Target: a density of 4.07 g/cm³ for Sc4S3O3 (P2/m), within 0.03 g/cm³. The pressure is varied, and each run is calculated with PBEsol in the unnamed plane-wave code. Calculations are available only at 0, 4, 8, 12 and 16 GPa.

Starting at 0 GPa, the result is 3.52 g/cm³. The current value is too low, and pressure raises the density. The search therefore moves to 4 GPa, which yields 3.66 g/cm³. A linear estimate from the last two runs gives about 15.7 GPa. The closest setting available is 16 GPa, which yields 4.07 g/cm³. With 4.07 g/cm³ at 16 GPa, the search ends after three runs.